The share of Te replaced by Se required for a target maximum zone-centre vibration frequency in Ga2TeS (single layer)

At which share of Te replaced by Se does Ga2TeS (single layer) attain a maximum zone-centre vibration frequency of 318 cm⁻¹, to within 2 cm⁻¹? This was determined from r2SCAN calculations performed with GPAW 26.7.0. Calculations are available only at the following settings: 0, 33.3, 66.7 and 100 %.

The first setting, 33.3 %, gives a value of 329 cm⁻¹. This is too high, and since the direction of change is not yet known, a second run was made at 0 %. It gives 318 cm⁻¹. With the target of 318 cm⁻¹ reproduced within the tolerance, the search is complete.